# Determination of the biaxial strain in the (0001) plane yielding a specified strain normal to the plane for Li2TaNbO6 (R-3)

Calculations with PET-OMAD-S in UPET were used to find the biaxial strain in the (0001) plane at which Li2TaNbO6 (R-3) attains a strain normal to the plane of 0.83 %, within 0.20 %. Results can be obtained at -2.4, -1.2, +1.2 and +2.4 %, and at no other settings.

A first run was made at +1.2 % and gave -0.94 %. The result up to this point was too low. This, together with the fact that a crystal that is stretched in a plane usually gets thinner across it, led to -2.4 % being calculated next, and 1.84 % was obtained. A straight line through the last two runs reaches the target at about -1.1 %. The nearest available setting, -1.2 %, gave 0.92 %. This result is within the tolerance, so the search was concluded.